### Search among crystals that contain selenium for a wanted effective electron mass

The question was which of 16 crystals that contain selenium would give an effective electron mass of 0.137 mₑ, with a tolerance of 0.010 mₑ. Candidates were calculated one after the other with r2SCAN in the unnamed plane-wave code. Before the search began, we collected the minimum direct gap of each candidate from earlier calculations, as shown in the table.

\begin{tabular}{lr}
\hline
candidate & minimum direct gap (eV) \\
\hline
AlGaCu2SeS3 (P1) & 1.51 \\
MgZnSe2 (R-3m) & 1.21 \\
Mg3Te2Se (P3m1) & 2.52 \\
Cd3Hg2SeS4 (I-4m2) & 0.50 \\
MgSe (rock salt) & 3.44 \\
BeCd4Se5 (I-4) & 1.49 \\
Mg6Se5S (R3) & 3.42 \\
K3PSe2S2 (Fmm2) & 2.54 \\
ZnCd2Se3 (Imm2) & 1.19 \\
Mg2Zn2SeS3 (P3m1) & 2.45 \\
ZnSe (zinc blende) & 1.87 \\
RbAgSe (half-Heusler) & 0.80 \\
Hf4TeSe2S5 (Cm) & 0.32 \\
Li2Se (antifluorite) & 4.10 \\
Pb6TeSe5 (P3m1) & 1.16 \\
RbLiSe (half-Heusler) & 2.60 \\
\hline
\end{tabular}

Earlier results for crystals that contain selenium showed that those with a larger minimum direct gap mostly had a larger effective electron mass, and this guided the choice of candidates. The search began with K3PSe2S2. Its effective electron mass was calculated as 0.838 mₑ. Because the last result was too high, Cd3Hg2SeS4, with a smaller minimum direct gap of 0.50 eV, was calculated next and gave 0.074 mₑ. The last two results, joined by a straight line, suggested a minimum direct gap of about 0.67 eV. The next run was therefore for RbAgSe, at 0.80 eV, and gave 0.139 mₑ. This was the crystal we had been looking for, and the search ended there.